Matching a target refractive index at 589 nm with excitons within crystals that contain aluminium

This section identifies a crystal among 16 crystals that contain aluminium whose refractive index at 589 nm with excitons equals 2.28 within 0.03. Each candidate is calculated in turn with G0W0+BSE in VASP 6.6.1. A preceding relaxation with r2SCAN provides the crystal structures used here. The candidates and their known mean atomic mass are as follows.

| candidate | mean atomic mass (u) |
|---|---|
| AlN (wurtzite) | 20 |
| LiAlS2 (P6_3/mmc) | 25 |
| Mg2Al3GaO8 (R-3m) | 23 |
| LiAlS2 (I-42d) | 25 |
| Al2O3 (C2/m) | 20 |
| ScAl3N4 (P3m1) | 23 |
| Mg2AlGa3O8 (R-3m) | 29 |
| Al2O3 (R-3c) | 20 |
| Sc2AlInN4 (C2/m) | 36 |
| LiAlO2 (I4_1/amd) | 16 |
| Ca2TaAlO6 (Fm-3m) | 38 |
| BaHfAl2O6 (P4/mmm) | 47 |
| MgAl2O4 (R3m) | 20 |
| AlGa2N3 (Imm2) | 35 |
| Al2O3 (Cmcm) | 20 |
| AlB2N3 (Imm2) | 15 |

For crystals that contain aluminium, a higher mean atomic mass mostly goes with a higher refractive index at 589 nm with excitons in earlier results. We use this trend to choose the next candidate.

Our first calculation, for Al2O3 (C2/m), gives 1.70. The value falls short of the target. We therefore choose Sc2AlInN4, whose mean atomic mass is higher at 36 u, and obtain 2.85. From a straight line through the two most recent results, the target corresponds to a mean atomic mass of about 28 u. The closest remaining crystal is Mg2AlGa3O8 (29 u), with a result of 1.86. A straight line through the last two results puts the target at a mean atomic mass of about 32 u. Of the remaining candidates, AlGa2N3 comes closest (35 u) and gives 2.29. With this result inside the tolerance, the search identifies this crystal and concludes after four runs.